### Which of the crystals that contain indium has the band gap we need

I looked for one of 11 crystals that contain indium with a band gap of 1.3 eV within 0.1 eV, calculating the candidates one by one with RPBE in Quantum ESPRESSO 7.5. The crystal structures themselves come from an earlier relaxation with r2SCAN.

Here are the candidates with their mean atomic mass, which we already know:

| candidate | structure | mean atomic mass (u) |
|---|---|---|
| La5In3 | P6_3/mcm | 129.88 |
| Ga2In4Sb3As3 | C2 | 99.06 |
| Mg10InTl | C2 | 46.85 |
| Al8In2Sb5P5 | Cm | 60.46 |
| In2O3 | R-3c | 55.53 |
| AlGa2In2SbAs4 | Cm | 81.75 |
| YAl2InAs4 | P4/mmm | 69.67 |
| AlInO3 | R3c | 37.96 |
| Al2In4Sb3As3 | C2 | 91.94 |
| Sc2AlInSi4O14 | C2 | 25.82 |
| Ga3In2SbAs4 | Cm | 86.03 |

Earlier results for crystals that contain indium show that those with a higher mean atomic mass mostly have a smaller band gap, and I used that to guide the choice. The search began with La5In3, giving 0.0 eV. That is too low, so the next candidate had a lower mean atomic mass: Ga2In4Sb3As3, at 99.06 u. It gave 0.0 eV. Being below the target, this pointed towards a lower mean atomic mass, so I took YAl2InAs4 next, with a mean atomic mass of 69.67 u, and got 0.0 eV. With the result too low, I turned to AlInO3, which has a lower mean atomic mass (37.96 u), and obtained 2.6 eV. Drawing a straight line through the two latest results gives about 53.81 u for the mean atomic mass. In2O3, at 55.53 u, is the nearest of the remaining crystals, and its result was 1.3 eV. This crystal fits the target, so no further candidates needed checking.